Worked exercise: searching crystals of three elements for a given maximum zone-centre phonon frequency without LO shift

The task is to find, among 15 crystals of three elements, a crystal with a maximum zone-centre phonon frequency without LO shift of 526 cm⁻¹, within 20 cm⁻¹. The maximum zone-centre phonon frequency without LO shift is computed for one candidate after another, using PET-OMat-S in UPET.

We already have the mean atomic mass for each crystal. It is shown in the table.

```
candidate              mean atomic mass (u)
Cr2NiSe4 (spinel)                        68
Sc3GaN4 (P-43m)                          33
GdGa2Fe (Cmmm)                           88
Hf5CN4 (R-3m)                            96
TaIrGe (half-Heusler)                   149
Pd4Si3Ge (R3)                            73
Nb6MoN7 (R-3m)                           54
MgGa6Co6 (P6/mmm)                        61
VCoO4 (Cmmm)                             29
CoNiB (Aem2)                             43
CrAlFe2 (Heusler)                        48
Al4CoCu3 (P3m1)                          45
CoCuW2 (P4/mmm)                         123
Si3GeSn2 (P3m1)                          66
Al3As2P (Imm2)                           44
```

Earlier results for crystals of three elements show a trend. Those with a higher mean atomic mass mostly have a lower maximum zone-centre phonon frequency without LO shift. We use this to guide the choice.

Step 1: calculate Pd4Si3Ge. The result is 256 cm⁻¹.

This is too low. So we choose a crystal with a lower mean atomic mass: VCoO4, with 29 u. It gives 684 cm⁻¹.

From the last two points, a straight line predicts a mean atomic mass of roughly 45 u. The nearest remaining crystal is Al4CoCu3, with 45 u. It yields 323 cm⁻¹.

A straight line through the last two results puts the target at a mean atomic mass of about 36 u. Of the remaining crystals, Sc3GaN4 comes nearest, with 33 u. It gives 616 cm⁻¹.

We draw a straight line through the last two results. It reaches the target near a mean atomic mass of 37 u. The closest candidate left is CoNiB (43 u), which gives 532 cm⁻¹.

This lies within the tolerance. The search therefore stops at this crystal.